This search looks for the biaxial strain in the (001) plane that brings the minimum direct gap of BaTiO3 (cubic perovskite) to 3.128 eV, with a tolerance of 0.004 eV, using HSE06 calculations run in VASP. The crystal structures used here had been relaxed beforehand with PBE. The calculations are restricted to the following settings: -1.6, -0.8, 0, +0.8 and +1.6 %.

A first calculation at −1.6 % gives a value of 3.181 eV. The starting setting was at one end of the range, and the value it produced is too high. This leaves only settings on one side to try. We therefore continue with −0.8 %, which yields 3.171 eV. The direction was right and the step too short. A run further on, at 0 %, gives 3.160 eV.

Based on a linear estimate through the last two runs, the target should lie at about +2.33 %. At +1.6 %, the nearest available setting, the result is 3.095 eV. From a straight line through the latest two values, the target falls at roughly +0.79 %. Running the nearest setting, +0.8 %, gives 3.128 eV. This is within the tolerance, and the search ends with five runs in total.

All runs discussed so far are summarized in the following table, listed in the sequence in which they were carried out.

| strain (%) | minimum direct gap (eV) |
|---|---|
| −1.6 | 3.181 |
| −0.8 | 3.171 |
| 0 | 3.160 |
| 1.6 | 3.095 |
| 0.8 | 3.128 |